Which of 15 crystals that contain nitrogen has a density of 11.473 g/cm³, within 0.300 g/cm³? The density is calculated for one candidate at a time, with optB88-vdW in CP2K.

The mean atomic mass of each candidate is already known and is listed below.

| candidate | structure | mean atomic mass (u) |
|---|---|---|
| ZrN | zinc blende | 52.6 |
| Zr2CN | P-3m1 | 52.1 |
| Sc2AlN3 | Immm | 26.5 |
| Zr3NbW2N6 | Cm | 68.2 |
| Ta2VN3 | P-6 | 75.8 |
| ZrRuN2 | R-3m | 55.1 |
| La6AlInN2 | Fm-3m | 100.3 |
| Hf2TaNbN4 | Pmm2 | 85.9 |
| TaNbCN | P-6m2 | 75.0 |
| Sc2AlInN4 | P3m1 | 36.0 |
| AlIn2N3 | Immm | 49.8 |
| Zr2MoN3 | P-3m1 | 53.4 |
| HfWCN | P4/mmm | 97.1 |
| ZrNb2N3 | P-3m1 | 53.2 |
| Pt2BrN | P-4m2 | 121.0 |

The choice was guided by earlier results for crystals that contain nitrogen, in which the density is mostly higher where the mean atomic mass is higher.

The first candidate is Sc2AlInN4, and its density comes out as 4.291 g/cm³. Since the value is too low, a candidate with a higher mean atomic mass is chosen. HfWCN (97.1 u) gives 14.502 g/cm³. The straight line through the two latest results indicates a mean atomic mass of about 79.0 u. Among those left, Ta2VN3, at 75.8 u, is nearest. It yields 11.664 g/cm³. The target 11.473 g/cm³ is thereby met, so this crystal was taken as the one looked for.